**Target volume per atom of NbN (WC type) reached through the strain along [11-20] under uniaxial stress**

At which strain along [11-20] under uniaxial stress does the volume per atom of NbN (WC type) come to 10.572 Å³, within 0.010 Å³? This is determined with HSE06 in the unnamed code. Calculations are available for -3, -2, -1 and 0 % only.

Starting at 0 %, a value of 10.659 Å³ is obtained. The result is too high, and stretching a crystal usually gives it more volume. The next setting is therefore -1 %, for which 10.597 Å³ is obtained. The last step went the right way but not far enough, so -3 %, further on, is tried next. It gives 10.467 Å³. Since the target is bracketed by the runs at -3 % and -1 %, the next run is made at -2 %, between the two. It yields 10.533 Å³. The results for the neighbouring settings -2 % and -1 % bracket the target of 10.572 Å³, and no setting in between is available. Neither is within the tolerance. -1 % is closest, with 10.597 Å³. By linear interpolation the target corresponds to about -1.4 %.